The target here is a density of 6.103 g/cm³ for Ge4Sn3Te3Se4 (R3m), accepted within 0.007 g/cm³. Runs at different values of the biaxial strain in the (0001) plane are calculated with PBEsol in VASP 6.6.1 until one meets it. Only the settings 0, +0.8, +1.6 and +2.4 % can be computed.

The starting point is 0 %, and the result there is 6.240 g/cm³.
A result that is too high can be corrected with a known relation, namely that stretching a crystal usually lowers its density. Following it, the search continues at +0.8 %, which gives 6.194 g/cm³.
A linear estimate from the last two results places the target near +2.38 %. The next run is therefore at +2.4 %, the closest setting available, and it gives 6.106 g/cm³.
At +2.4 % the value is 6.106 g/cm³, which is within the tolerance. The search is complete after three runs.